The strain along [0001] under uniaxial stress at which LaLuY2O6 (P3m1) attains a prescribed volume per atom

The volume per atom of LaLuY2O6 (P3m1) is to be brought to 14.07 Å³, within 0.02 Å³, by choosing the strain along [0001] under uniaxial stress. Calculations use SevenNet-0+D3(BJ) in SevenNet 0.13.0. Only the settings 0, +1.5, +3 and +4.5 % are available for calculation.

At 0 %, the first run yields 13.92 Å³. The last result was too low. The relevant physical fact is that stretching a crystal usually gives it more volume. Accordingly, +1.5 % was chosen next. This run gave 14.01 Å³.

Drawing a straight line through the last two runs gives about +2.5 %. At +3 %, the nearest available setting, the result is 14.11 Å³. The search ends without a setting that meets the tolerance. The two neighbouring settings +1.5 % and +3 % bracket the target of 14.07 Å³. Their results both lie outside the tolerance. The closest result is 14.11 Å³, obtained with +3 %. Interpolating linearly between them gives about +2.4 %.